Which of 12 crystals of space group P4/mmm has a Fermi velocity of 2.433 ×10⁵ m/s, within 0.200 ×10⁵ m/s? The Fermi velocity is calculated with PW91 in VASP, one candidate at a time. Earlier calculations already give the volume per atom of each candidate:

```
candidate  volume per atom (Å³)
CaCoO2                    11.62
NbRu                      16.14
HfTiN2                    10.78
TiAlCo2                   12.37
Al2Ru                     16.98
RuMo                      14.82
TaAl2Rh                   15.44
Cd2AsH                    18.94
MnAl2Co                   12.12
LiBi                      24.20
Co3Pd                     12.11
TaRu                      16.06
```

For crystals of space group P4/mmm, earlier data suggest the volume per atom and the Fermi velocity mostly rise together: a larger volume per atom usually means a higher Fermi velocity. This steers the search. Candidate one is TaRu, and it gives 4.790 ×10⁵ m/s. The result is above the target. Moving to a smaller volume per atom, we try TiAlCo2 (12.37 Å³), which gives 2.738 ×10⁵ m/s. The last two results, taken on a straight line, suggest a volume per atom of roughly 11.82 Å³. Nearest to that among the rest is CaCoO2 (11.62 Å³), giving 2.535 ×10⁵ m/s. That is a match, which ends the search after three runs.